# Finding the biaxial strain in the (0001) plane that gives HfSe2 (CdI2 type) a chosen density

Which biaxial strain in the (0001) plane gives HfSe2 (CdI2 type) a density of 7.63 g/cm³, to within 0.02 g/cm³? PBE+D3(BJ) runs in VASP 6.6.1 settle this. Runs are possible only at the following settings: -1.5, -0.75, 0, +0.75 and +1.5 %.

A first run at 0 % yields 7.69 g/cm³. So far the value is too high, and stretching a crystal usually lowers its density. Hence the next run uses +1.5 %. Result: 7.51 g/cm³. By a straight line through the last two points, the target lies at about +0.50 %. +0.75 % is nearest and gives 7.60 g/cm³. No setting meets the target. 0 % and +0.75 % are neighbours whose results bracket 7.63 g/cm³, but neither lies within the tolerance. The closer is +0.75 %, with 7.60 g/cm³. A straight line between the two reaches 7.63 g/cm³ at about +0.50 %.